Aim of this experiment: find the strain along [0001] under uniaxial stress that brings the volume per atom of Cu2AgPt (R-3m) to 13.76 Å³ (tolerance 0.01 Å³). Method: EAM, as implemented in LAMMPS 22 Jul 2025. Keep in mind that calculations are possible at -1.6, -0.8, 0, +0.8 and +1.6 % and at no other settings.

We start at 0 % and obtain 13.82 Å³.
Known from physics: stretching a crystal usually gives it more volume. With the current value too high, the search moves to -1.6 % and obtains 13.71 Å³.
Drawing a straight line through the last two results, we expect the target near -0.87 %. The closest setting we can use is -0.8 %. It gives 13.76 Å³.
This lies within the tolerance around the target of 13.76 Å³, so the search ends after three runs.